## Finding the thickness of a film with (100) faces that gives Y2Sc2InN5 (C2/m) the wanted mean nearest-neighbour distance

This entry searches for the thickness of a film with (100) faces at which the mean nearest-neighbour distance of Y2Sc2InN5 (C2/m) is 2.0585 Å, allowing 0.0070 Å. PET-MAD-S 1.6+D3(BJ) calculations in UPET 0.3.1 supply the values. The calculations can be set up at 4.8, 9.5, 14.3 and 19.1 Å, and at no other settings.

First run: at 14.3 Å, the value is 2.1742 Å.

This is above the target. To see how the value responds, I run at 19.1 Å as well and get 2.1967 Å.

This made things worse, so I switch to the other side and run at 9.5 Å, which gives 2.1244 Å.

That moved toward the target without reaching it. Going further, to 4.8 Å, gives 2.0626 Å.

The target of 2.0585 Å is now met within the tolerance, so the search ends after four runs.

The table below lists all runs described above, in the order in which they were made.

| thickness (Å) | mean nearest-neighbour distance (Å) |
|---|---|
| 14.3 | 2.1742 |
| 19.1 | 2.1967 |
| 9.5 | 2.1244 |
| 4.8 | 2.0626 |